This section searches 12 crystals that contain lithium for one with an effective hole mass of 0.56 mₑ, within 0.06 mₑ, calculating one candidate at a time with PW91 in VASP. The table below lists the band gap of each candidate, taken from earlier calculations.

```
candidate      structure  band gap (eV)
Na3LiI4            P-43m          3.869
NaLiC2              Imm2          3.499
LiBS2                R3m          1.070
Li2TaNbO6             R3          3.368
Li2CN2            I4/mmm          3.780
Li2Se       antifluorite          2.990
SrLi3GaTe4         P-43m          0.707
LiTaNbHO6             R3          2.892
Li2TaNbS6             R3          0.848
Li2TaNbSe6            R3          0.392
Li5BrCl4          I4/mmm          5.647
NaLiTaNbO6            R3          3.201
```

Guiding the choice is a trend seen in earlier results for crystals that contain lithium: a larger band gap mostly goes with a larger effective hole mass. The first candidate is Li5BrCl4, with an effective hole mass of 1.02 mₑ. Too high. Moving to a smaller band gap, the next choice is Na3LiI4 (3.869 eV), which yields 1.39 mₑ. The result for Na3LiI4 moved away from the target, against the rule of thumb, so the band gap is not all that counts. The search continues. For Li2Se, chosen for its smaller band gap of 2.990 eV after a result that was too high, the calculation gives 0.59 mₑ. With this crystal found, the search is complete after three runs.